The question is which of 15 crystals of three elements has a minimum direct gap of 2.2 eV, within 0.2 eV. The minimum direct gap is calculated with r2SCAN in the unnamed code, one candidate after the other. Structure relaxation was done with PBEsol prior to the calculations listed here.

Known mean atomic mass of each candidate:

```
candidate   structure  mean atomic mass (u)
HfWO5            Amm2                  63.2
Cd2As2O7         C2/m                  44.2
Si12Ge3Sn          Cm                  42.1
Ru2SiGe          P2_1                  75.7
SnPb4Se5         R-3m                 134.2
Ce3ZrO8          C2/c                  53.3
Cu4SnP10          R3m                  45.5
Pb2TeS           Pmmn                 143.5
HfSi2O6          C222                  36.7
Na2PbO2    P2_12_12_1                  57.0
CdSn5O6            Cm                  66.8
ZnGeO3            R-3                  37.2
SbPO4          P2_1/m                  36.1
Sr2CaF6          Immm                  36.6
TaSbO4          I-4m2                  61.1
```

Among crystals of three elements, a higher mean atomic mass mostly goes with a smaller minimum direct gap. Earlier results show this, and the search uses it. The first candidate is SbPO4. Its minimum direct gap comes out as 4.3 eV. Above the target, so we move to a higher mean atomic mass. HfWO5 has 63.2 u and gives 0.4 eV. The last two results give a linear estimate: a mean atomic mass of about 50.7 u. Of the candidates left, Ce3ZrO8 is closest, at 53.3 u. It gives 2.3 eV. This is the one that was looked for. The search stops after three runs.